Which of the films with (0001) faces has the wanted surface energy

The task is to find, among 13 films with (0001) faces, one with a surface energy of 0.8 J/m² ± 0.1 J/m². Candidates are calculated one by one with MEAM in LAMMPS 22 Jul 2025.

The candidates and their mean nearest-neighbour distances from earlier calculations are listed in the table.

| candidate | crystal structure | film | mean nearest-neighbour distance (Å) |
|---|---|---|---|
| LiMg2(0001) | P6_3/mmc | 22.7 Å | 3.01 |
| FeCo2(0001) | CdI2 type | 6.2 Å | 2.51 |
| Pb(0001) | hcp | 11.7 Å | 3.41 |
| Cu(0001) | hcp | 10.3 Å | 2.52 |
| Pd(0001) | hcp | 9.1 Å | 2.74 |
| Fe4CoNi2(0001) | R-3m | 11.5 Å | 2.41 |
| TiNi3(0001) | P6_3/mmc | 14.4 Å | 2.51 |
| Ir(0001) | hcp | 11.1 Å | 2.71 |
| Fe4Co(0001) | R-3m | 12.3 Å | 2.42 |
| Ag(0001) | hcp | 12.0 Å | 2.85 |
| Al(0001) | hcp | 11.7 Å | 2.83 |
| Al3Ni2(0001) | P-3m1 | 4.9 Å | 2.42 |
| Ni(0001) | hcp | 10.0 Å | 2.47 |

In films with (0001) faces, mean nearest-neighbour distance and surface energy mostly move in opposite directions, according to earlier results. So a larger mean nearest-neighbour distance points to a lower surface energy. This guides the choice. The first candidate is Ir(0001). Its surface energy comes out at 2.8 J/m². The result is above the target, so a crystal with a larger mean nearest-neighbour distance comes next. This is Pb(0001), with 3.41 Å. Its result is 0.4 J/m². That is too low. The next candidate has a smaller mean nearest-neighbour distance. It is LiMg2(0001), at 3.01 Å, and it gives 0.7 J/m². Its value meets the target of 0.8 J/m². This is the crystal that was looked for.